The biaxial strain in the (0001) plane at which the band gap of YAlO3 (R-3) equals 4.707 eV within 0.008 eV is sought. Calculations are carried out with PBEsol in Quantum ESPRESSO 7.5. No setting other than 0, +0.5, +1 and +1.5 % can be used in a run.

The initial setting is 0 %, for which the calculation gives 4.758 eV.

With the first run made at a limit of the range and its value too high, settings on only one side are left for consideration. +1 % is selected next. The result is 4.651 eV.

The last two runs are joined by a straight line, which meets the target at roughly +0.48 %. A run at +0.5 %, the nearest available setting, yields 4.704 eV.

The target is thereby met within the tolerance, so no further runs are made.